Which of the crystals that contain lithium reaches the target mean nearest-neighbour distance

Among 10 crystals that contain lithium, we look for a mean nearest-neighbour distance of 2.92 Å, within 0.04 Å, and run PBEsol in GPAW on one candidate at a time. The known mean atomic mass of all candidates appears in the table below.

| candidate | structure | mean atomic mass (u) |
|---|---|---|
| LiGa2Co | Heusler | 51 |
| Li4GaH4 | I4/m | 11 |
| Li3SbTe4 | Pm-3m | 82 |
| LiGaSb | P6_3/mmc | 66 |
| Li2BrCl | P4/mmm | 32 |
| LiGaSeS | I2_12_12_1 | 47 |
| NaLiNb2O6 | R3 | 31 |
| Cs4NaLiGa2Cl12 | R3m | 56 |
| Li2S3 | Cmc2_1 | 22 |
| Li2AgPb | F-43m | 82 |

Earlier work on crystals that contain lithium shows the mean nearest-neighbour distance mostly rising together with the mean atomic mass, so candidates with a higher mean atomic mass are expected to have a larger mean nearest-neighbour distance. Our first calculation, on Cs4NaLiGa2Cl12, returns 2.64 Å. Too low. The next candidate, Li3SbTe4, has a higher mean atomic mass (82 u) and yields 2.94 Å. The search therefore ends with this crystal after two runs.